**Picking a crystal by its minimum direct gap from crystals of space group R-3c that contain oxygen**

Among 9 crystals of space group R-3c that contain oxygen, we want one whose minimum direct gap comes to 3.510 eV, within 0.200 eV. The calculations use SCAN in VASP, one candidate at a time. The crystal structures themselves come from an earlier relaxation with PBE, a separate method. Here is the mean atomic mass of each candidate, which is already known:

<table>
<tr><th>candidate</th><th>mean atomic mass (u)</th></tr>
<tr><td>MgCO3</td><td>16.86</td></tr>
<tr><td>YAlO3</td><td>32.78</td></tr>
<tr><td>Ga2O3</td><td>37.49</td></tr>
<tr><td>Al2O3</td><td>20.39</td></tr>
<tr><td>HfPb4O6</td><td>100.30</td></tr>
<tr><td>Sr4HfO6</td><td>56.81</td></tr>
<tr><td>Y2O3</td><td>45.16</td></tr>
<tr><td>AgNO3</td><td>33.97</td></tr>
<tr><td>KBiO3</td><td>59.21</td></tr>
</table>

We can use a trend seen in earlier results for crystals of space group R-3c that contain oxygen. Those with a higher mean atomic mass mostly have a smaller minimum direct gap, which tells us where to look.

1. The first candidate is YAlO3, which gives 5.697 eV.
2. That is too high, so next we try a crystal with a higher mean atomic mass: KBiO3, whose mean atomic mass is 59.21 u. It gives 0.181 eV.
3. Following a straight line through the two latest results, we want a mean atomic mass near 43.26 u. Y2O3, with 45.16 u, is the closest one left. It gives 5.079 eV.
4. A straight line through the last two results puts the target at a mean atomic mass of about 49.66 u. Of the crystals left, Sr4HfO6 comes nearest, with 56.81 u, and it gives 4.260 eV.

This search ends without finding the crystal we wanted. According to the results so far and the rule we used to choose candidates, its mean atomic mass should lie between 56.81 u and 59.21 u. None of the untried candidates has a mean atomic mass in that range. Over all four runs, the closest result was the one for Sr4HfO6, at 4.260 eV.